## Screening crystals of four elements by band gap

The task is to pick from 15 crystals of four elements the one whose band gap is 2.4 eV, to within 0.1 eV. Each candidate in turn is calculated with PBE, using VASP 6.6.1. The structures were relaxed beforehand with r2SCAN.

The mean atomic mass is already known for each candidate.

| candidate | structure | mean atomic mass (u) |
|---|---|---|
| Sr2TaInO6 | Fm-3m | 56.7 |
| HfZn4SiO8 | I-4 | 42.6 |
| Pd3PtSi3Ge | Cc | 83.9 |
| SrHfAl2O6 | I-42m | 41.6 |
| Sr2NbInO6 | Fm-3m | 47.9 |
| NbIrRu2O8 | Imm2 | 51.3 |
| La3Ta2N3O4 | I-4m2 | 73.7 |
| Sr2ZrTiO6 | Fm-3m | 41.0 |
| BaHfGe2Cl | Cc | 99.3 |
| ScInBiN3 | I4mm | 68.5 |
| Zr2AlRh4Sb | R-3m | 92.9 |
| Sr2VInO6 | Fm-3m | 43.7 |
| Zr3SnPb2O9 | P-3m1 | 63.4 |
| Zr3Mo3C2N4 | P-3m1 | 53.5 |
| Pb6TeSe3S2 | P2 | 139.3 |

A guide for crystals of four elements: when the mean atomic mass is higher, the band gap is mostly smaller. Earlier results show this. The first candidate is ScInBiN3. Its band gap comes out as 0.0 eV. The value is too low. Next comes Sr2ZrTiO6, whose mean atomic mass is lower, at 41.0 u. It gives 2.4 eV. That matches the target of 2.4 eV. The search ends here.